Using rev-vdW-DF2 in CP2K, we calculate the band gap of 13 crystals that contain calcium, one at a time, until we find one at 3.72 eV within 0.20 eV.

Earlier calculations provide the formation energy of every candidate, as listed here.

```
candidate           formation energy (eV/atom)
SrCaBrN (P2/m)                         -1.5891
SrCaAsCl (Pmmm)                        -1.7185
Ca2N (R-3m)                            -0.8968
CaInH2N (P-6m2)                         0.1358
Ca2GaGe (Amm2)                         -0.6268
CaRuN2 (R3m)                           -0.1661
Cs2Ca2BrCl5 (Cmmm)                     -2.4821
SrCaBrCl3 (R3m)                        -2.5730
RbCaAs (P4/nmm)                        -0.8728
Ca2Bi2Se5 (P-3m1)                      -1.1447
CaSe4S (Pmn2_1)                        -0.4296
SrCaBr3Cl (R3m)                        -2.4146
SrCaBr4 (R-3m)                         -2.3495
```

We can use what earlier results tell us about crystals that contain calcium. In these, the ones with a higher formation energy mostly have a smaller band gap, and this steers the search.

1. Our first calculation is for SrCaBrN, with a result of 2.03 eV.
2. The result is below the target. We therefore move to a lower formation energy and try SrCaBr3Cl (-2.4146 eV/atom), which gives 4.07 eV.
3. A straight line through the last two results puts the target at a formation energy of about -2.2730 eV/atom. Of the candidates left, SrCaBr4 comes nearest (-2.3495 eV/atom), and it gives 3.78 eV.

That makes this crystal the one we wanted, and the search is done.